Adjustment of the pressure to reach a chosen minimum optical phonon frequency for HfB2 (P6/mmm)

At what pressure does the minimum optical phonon frequency of HfB2 (P6/mmm) reach 470.9 cm⁻¹, to within 2.0 cm⁻¹? This is answered with a series of PBEsol calculations in VASP. The permitted settings are fixed at 0, 4, 8, 12 and 16 GPa, and no other values can be requested.

The first run, at 0 GPa, gives 452.0 cm⁻¹.

With the first run at the limit of the range giving too low a value, the remaining settings all lie on one side of it. Of these, 8 GPa is taken next. The result is 470.4 cm⁻¹.

As this falls within the tolerance, the search is complete after two runs.